Finding the biaxial strain in the (110) plane that gives TaAgO3 (Fd-3m) a chosen mean nearest-neighbour distance

The question is which biaxial strain in the (110) plane brings the mean nearest-neighbour distance of TaAgO3 (Fd-3m) to 2.094 Å, within 0.002 Å. Runs with PBE in the unnamed plane-wave code are used to find it. The search is restricted to -2.4, -1.2, 0, +1.2 and +2.4 %, since runs are possible at these settings alone.

Starting at 0 %, the calculation returns 2.127 Å. The last result was too high. The correction follows from the fact that stretching a crystal usually moves its atoms apart. The next run was made at −1.2 %. This gave 2.111 Å. Drawing a straight line through the last two points places the target near −2.5 %. At −2.4 %, the nearest setting, the result is 2.095 Å. This value is within the tolerance. The search ends after three runs.